Exercise: at which biaxial strain in the (0001) plane does the density of SrGaGeH (P3m1) reach 4.958 g/cm³, within 0.010 g/cm³? We answer this with calculations using PBEsol in VASP. Only the following settings can be computed: 0, +1, +2 and +3 %.

First, a run at 0 %. This gives 5.158 g/cm³. The value so far is too high. We know that stretching a crystal usually lowers its density. So the next setting is +2 %, on the side this points to. It gives 5.026 g/cm³. By a linear estimate, the target is reached at about +3.0 %. We take +3 %, the nearest setting. The run gives 4.961 g/cm³. This is within the tolerance, so the search ends.

Here are the runs from this exercise, listed in the order they were made.

```
strain (%),density (g/cm³)
0,5.158
2,5.026
3,4.961
```